### Search over share of Al replaced by Ga for a chosen volume per atom of LiAlO2 (R-3m)

This entry records a search over share of Al replaced by Ga for LiAlO2 (R-3m). The target is a volume per atom of 8.244 Å³, within 0.040 Å³, and each run is a PBE calculation in the unnamed plane-wave code. The available runs cover 0, 33.3, 66.7 and 100 % and nothing in between.

My first calculation is at 100 %. It gives 9.163 Å³. My first run used a setting at one end of the available range, and the value came out too high. That left only the settings on one side. I ran 66.7 % next, and it gave 8.874 Å³. Right direction, but not far enough. At 33.3 % the result is 8.575 Å³. The value moved toward the target but not enough, so I try 0 %, further along. It gives 8.269 Å³. That is close enough, so no further runs were needed.